# Biaxial strain in the (001) plane as a means of setting the density of Si3GeC4 (Cm)

The aim is to find the biaxial strain in the (001) plane at which Si3GeC4 (Cm) has a density of 3.50 g/cm³, to within 0.01 g/cm³. Calculations were carried out with GFN1-xTB in tblite. Calculations are available only at -2, -1, 0, +1 and +2 %.

The first run, at 0 %, gives 3.60 g/cm³. So far the value is too high. It is known that stretching a crystal usually lowers its density. The search therefore continues with +2 %, and the result is 3.50 g/cm³. The tolerance is satisfied with this run, which concludes the search after two runs.